We look for the share of Zr replaced by Ti at which Zr2N2O (I4/mmm) has a lattice parameter a of 3.8904 Å, within 0.0100 Å. All runs use LDA in CP2K 2026.2. The available settings are limited to 0, 25, 50, 75 and 100 %.

At 50 %, the first run gives 3.8376 Å.

The value is too low. With one run the direction is unknown, so we try 75 %, which gives 3.7771 Å.

A linear estimate from the last two runs puts the target near 28 %. We run at 25 %, the closest available setting, and get 3.8961 Å.

The target, 3.8904 Å, is met within tolerance. Search complete.

Summary of all runs so far, in the order they were made:

```
share replaced (%)   a (Å)
50                  3.8376
75                  3.7771
25                  3.8961
```